The question is which strain along [100] under uniaxial stress brings the uniaxial stress of KLaSn2O6 (P4/mmm) to 3.135 GPa, within 0.600 GPa. Runs with vdW-DF-cx in SIESTA are used to find it. Runs could be carried out at -2.4, -1.2, +1.2 and +2.4 % and at no other setting.

A first calculation is made at −1.2 %. It yields −3.170 GPa. The last result was too low. The correction follows from the fact that more stretching needs more tensile stress. The next run was made at +2.4 %. This gave 5.648 GPa. Following a straight line through the two latest results, the target should lie near +1.4 %. The run is made at +1.2 % and yields 2.925 GPa. With this result, the target of 3.135 GPa is met within the tolerance. The search is complete.